## Determination of the biaxial strain in the (001) plane that yields a prescribed density in CuPd3 (Cmmm)

Calculations with PBEsol in GPAW 26.7.0 are used to find the biaxial strain in the (001) plane for which CuPd3 (Cmmm) attains a density of 11.264 g/cm³, to within 0.020 g/cm³. The settings considered here are restricted to -1.6, -0.8, 0, +0.8 and +1.6 %.

An initial run is made at 0 % and results in 11.423 g/cm³. It is known that stretching a crystal usually lowers its density. With the current value too high, the calculation was therefore repeated at +1.6 %, which yielded 11.211 g/cm³. The target lies between the results at 0 % and +1.6 %, so +0.8 % is tried next, giving 11.320 g/cm³. No setting was found that meets the target. The results for +0.8 % and +1.6 %, which are adjacent, enclose 11.264 g/cm³, yet both lie outside the tolerance. The nearest value, 11.211 g/cm³, is obtained with +1.6 %, and a straight line between the two results reaches the target at roughly +1.21 %.